The target is a mean nearest-neighbour distance of 2.094 Å for Si2GeC (P-6m2), to within 0.001 Å. The setting varied is pressure, and each run uses rVV10 in VASP 6.6.1. Runs exist for 0, 1, 2 and 3 GPa only.

The first run, at 0 GPa, gives 2.106 Å. It is known that pressure usually brings the atoms closer together. With the current value too high, the next run uses 2 GPa and yields 2.097 Å. The last two runs, joined by a straight line, point to roughly 2.7 GPa. 3 GPa is the closest setting available and yields 2.094 Å. With that, the result lies within the tolerance, and the search stops after three runs.